**Search for a target volume per atom among crystals of four elements**

Among 11 crystals of four elements, one with a volume per atom of 15.715 Å³, to within 0.600 Å³, is sought. Each candidate is calculated in turn with r2SCAN in the unnamed plane-wave code.

Known values of the mean atomic mass for all candidates are given below.

```
candidate    structure  mean atomic mass (u)
SrCaGe2O6         Pmma                 36.90
Cs2AuPBr6       P4/mmm                 97.32
Ti4Ni3PtGe4      P-43m                 71.10
TaNb7C2N2           Pm                 73.61
Zr3Ti2NbN6        C2/m                 45.53
Be2Cd2Te3Se         C2                 88.08
Ga2SiGeO7           Cm                 32.01
TaAlCoCu          P4mm                 82.60
SrZr2SnO6       P4/mmm                 48.48
MnNi4Pd2Pt        P4mm                 87.20
NiCuAgSn         F-43m                 87.20
```

The choice among crystals of four elements is guided by earlier results. Within crystals of four elements, a higher mean atomic mass mostly comes with a larger volume per atom.

SrZr2SnO6 comes first and gives a volume per atom of 14.269 Å³. Since the value is below the target, Ti4Ni3PtGe4 is chosen for its higher mean atomic mass of 71.10 u. Its result is 15.512 Å³. The crystal matches the target of 15.715 Å³. The search ends after two runs.